# Searching among crystals that contain scandium for a crystal with a chosen Debye temperature

Which of 9 crystals that contain scandium has a Debye temperature of 351.08 K, to within 10.00 K? The Debye temperature is calculated for one candidate after another with PET-OMat-S+D3(BJ) in UPET 0.3.1.

Earlier calculations already provide volume per atom for all candidates, summarised in this table.

| candidate | volume per atom (Å³) |
|---|---|
| YScGa2N4 (I-4) | 13.7 |
| LuScB2S6 (R-3) | 19.6 |
| Sc7InN8 (P2/m) | 11.4 |
| ScGaInN3 (P2_1) | 13.7 |
| Sc2AlInN4 (P4/mmm) | 11.0 |
| YScIn2N4 (R3m) | 12.7 |
| ScInN2 (P4/mmm) | 12.0 |
| YScIn2N4 (Pmm2) | 12.8 |
| Sc2AlN3 (R3) | 12.3 |

For crystals that contain scandium, earlier results indicate that Debye temperature mostly falls where volume per atom is larger. The search uses this to pick candidates.

A first calculation on ScInN2 yields 615.74 K. Since the result is above the target, YScGa2N4 is chosen next for its larger volume per atom of 13.7 Å³. Its result is 412.30 K. Too high. Next is LuScB2S6, whose volume per atom of 19.6 Å³ is larger, with a result of 353.39 K. With this result the crystal that was looked for has been found.